To find an effective electron mass of 0.13 mₑ within 0.01 mₑ among 10 crystals that contain beryllium, candidates are calculated one at a time with PBEsol in VASP 6.6.1.

The table lists the band gap of each candidate from previous calculations.

```json
[
  {"candidate": "MgZn2BeTe4", "structure": "P3m1", "band gap (eV)": 1.6},
  {"candidate": "KBe2BH2O3", "structure": "R32", "band gap (eV)": 4.5},
  {"candidate": "Be3Cd4Te6Se", "structure": "Cm", "band gap (eV)": 1.2},
  {"candidate": "BeCdSeS", "structure": "R3m", "band gap (eV)": 1.9},
  {"candidate": "Zn2BeHgTe4", "structure": "C2", "band gap (eV)": 0.9},
  {"candidate": "Be2SiSnP4", "structure": "I-4", "band gap (eV)": 0.8},
  {"candidate": "Na2BeSnS4", "structure": "I-4", "band gap (eV)": 2.3},
  {"candidate": "Zn3BeTe4", "structure": "R3m", "band gap (eV)": 1.6},
  {"candidate": "Zn2BeSeS2", "structure": "Imm2", "band gap (eV)": 2.6},
  {"candidate": "MgBeC4", "structure": "Cmmm", "band gap (eV)": 1.8}
]
```

Since earlier results for crystals that contain beryllium show that a larger band gap mostly goes with a larger effective electron mass, the choice follows this trend.

1. For the first candidate, BeCdSeS, the effective electron mass is 0.18 mₑ.
2. Too high. The next candidate has a smaller band gap: MgZn2BeTe4, at 1.6 eV, gives 0.13 mₑ.

It is thus the crystal sought, identified after two runs.